We look for the biaxial strain in the (001) plane that brings the volume per atom of In2CdSe4 (I-42m) to 27.57 Å³ within 0.06 Å³, calculating with PBEsol in VASP 6.6.1. Within this protocol, a run can be made at each of -2.4, -1.2, 0, +1.2 and +2.4 %, and at no setting outside this list.

Run 1 is made at 0 %. It gives 28.00 Å³. So far the result is too high. It is known that stretching a crystal usually gives it more volume. The search therefore continues with −1.2 %, and the calculation returns 27.71 Å³. The value moved toward the target but did not reach it. Going further, to −2.4 %, gives 27.40 Å³. No available setting meets the target. The neighbouring settings −2.4 % and −1.2 % give results on either side of 27.57 Å³, yet both fall outside the tolerance. Of the two, −1.2 % comes closest at 27.71 Å³, and linear interpolation places the target at about −1.7 %.